Finding the pressure that gives H2C5S2BrN2 (P2_1/c) a target density

Calculations with rVV10 in VASP 6.6.1 are used to find at which pressure the density of H2C5S2BrN2 (P2_1/c) comes to 2.33 g/cm³, within 0.02 g/cm³. The available settings are 0, 1, 2, 3 and 4 GPa. No other settings can be run.

First run: 4 GPa, giving 2.56 g/cm³.

The current result is too high. It is known that pressure raises the density. This points to 3 GPa, which gives 2.49 g/cm³.

A linear estimate from the last two runs puts the target near 0.7 GPa. We run at 1 GPa, the closest setting, and get 2.32 g/cm³.

This value is within the tolerance of the target. The search took three runs in total.